Calculations with vdW-DF-cx in SIESTA 5.4.2 are performed on one candidate at a time to find which of 13 crystals of space group C222 has a mean nearest-neighbour distance of 1.6220 Å, within 0.0400 Å. The following table gives the mean atomic mass of every candidate, which is known in advance.

| candidate | mean atomic mass (u) |
|---|---|
| CoNiSn8 | 106.73 |
| Si2GeO6 | 24.98 |
| NiPdSn8 | 111.48 |
| CoCuSn8 | 107.22 |
| CoAuSn8 | 120.56 |
| NiAgSn8 | 111.62 |
| HfSi2O6 | 36.74 |
| Si2SnO6 | 30.10 |
| TiGe2O6 | 32.12 |
| NiAuSn8 | 120.53 |
| CoAgSn8 | 111.65 |
| Zn5TeSeS3 | 62.97 |
| Zr2HfTiO8 | 44.73 |

Among crystals of space group C222, a higher mean atomic mass has been found in earlier results to go mostly with a larger mean nearest-neighbour distance, and the selection was guided accordingly.

Calculation of NiAgSn8 as the first candidate yields 2.7458 Å. The value is too high, and Si2GeO6, having a lower mean atomic mass of 24.98 u, is therefore examined. It gives 1.6465 Å. This crystal meets the target within the tolerance and is thus the one being looked for.